We look for the thickness of a film with (110) faces that gives AlSb (zinc blende) a minimum direct gap of 1.519 eV, within 0.010 eV, using rSCAN calculations in VASP. Structures were not relaxed with the method used here but earlier, with PBE. Runs can only be set up at the following settings: 6.6, 11, 15.4 and 19.8 Å.

A first calculation at 19.8 Å yields 1.536 eV.

Since the starting setting was an extreme one and its result came out too high, the search can only move in one direction. Trying 15.4 Å gives 1.512 eV. This meets the target: at 15.4 Å the value is 1.512 eV, close enough to 1.519 eV, after two runs in total.